Finding the strain along [001] under uniaxial stress that gives SiC (zinc blende) a chosen band gap

Goal of this search: a band gap of 1.128 eV for SiC (zinc blende), with a tolerance of 0.010 eV. The setting varied is strain along [001] under uniaxial stress. Calculations use vdW-DF-cx in SIESTA 5.4.2. Only a limited set of settings is available. It consists of -1.5, -1, -0.5 and 0 %.

The first run, at 0 %, gives 1.327 eV.

Because the first run sat at the end of the range and came out too high, only one side can be searched. −0.5 % is tried next. It yields 1.261 eV.

The linear estimate from the last two runs is −1.51 %. Nearest to that is −1.5 %, which gives 1.129 eV.

That is close enough to 1.128 eV. The search stops after three runs.

Here are the runs, in the order in which they were carried out.

| strain (%) | band gap (eV) |
|---|---|
| 0 | 1.327 |
| −0.5 | 1.261 |
| −1.5 | 1.129 |